At what biaxial strain in the (0001) plane does ZrHfCN (R3m) have a density of 10.463 g/cm³, within 0.030 g/cm³? PET-OMAD-S runs in UPET 0.3.1 are used to find out. At -2, -1, 0, +1 and +2 % a run is possible, and at no other setting.

Run one: 0 %, giving 10.201 g/cm³.

The value so far is too low. Since stretching a crystal usually lowers its density, the next setting is -1 %. It gives 10.335 g/cm³.

Drawing a straight line through the last two results puts the target at about -2.0 %. The run at -2 %, the nearest setting, gives 10.470 g/cm³.

That is within the tolerance of the target, so the search ends.